# Screening films that contain zinc by ionisation energy

Which of 13 films that contain zinc has an ionisation energy of 5.4 eV, within 0.1 eV? I calculate the ionisation energy with PBE in VASP, one candidate at a time.

Earlier calculations give the band gap of each candidate, listed in the table below.

\begin{tabular}{lrrr}
\hline
candidate & crystal structure & film & band gap (eV) \\
\hline
Zn2CdS3(100) & I-4m2 & 3.9 Å & 2.4 \\
ZnHg4S5(11-20) & R3m & 8.3 Å & 0.9 \\
ZnS(10-10) & wurtzite & 13.3 Å & 2.2 \\
Mg3ZnO4(110) & P4/mmm & 8.5 Å & 2.3 \\
CaZnF4(001) & I4\_1/a & 8.4 Å & 5.0 \\
Ba3ZnP2S(110) & P4/mmm & 9.9 Å & 0.5 \\
Mg2ZnCdO4(010) & Cm & 8.4 Å & 1.6 \\
MgZnSe2(11-20) & R3m & 16.6 Å & 1.9 \\
CdZnS2(11-20) & P3m1 & 8.0 Å & 2.1 \\
Mg5ZnO6(100) & C2/m & 13.6 Å & 1.6 \\
ZnAlInO4(11-20) & R3m & 8.2 Å & 1.6 \\
MgZn2HgO4(11-20) & P3m1 & 5.0 Å & 1.2 \\
Zn2TeSe(110) & – & 9 Å, Se at the surface & 1.3 \\
\hline
\end{tabular}

Earlier results on films that contain zinc link a larger band gap to a higher ionisation energy in most cases, and I rely on that when picking candidates.

1. First I calculate MgZnSe2(11-20), which gives 5.9 eV.
2. To bring the value down, I go to a crystal with a smaller band gap: Zn2TeSe(110) (1.3 eV). It gives 5.4 eV.

This crystal meets the requirement, so no further candidates need to be checked.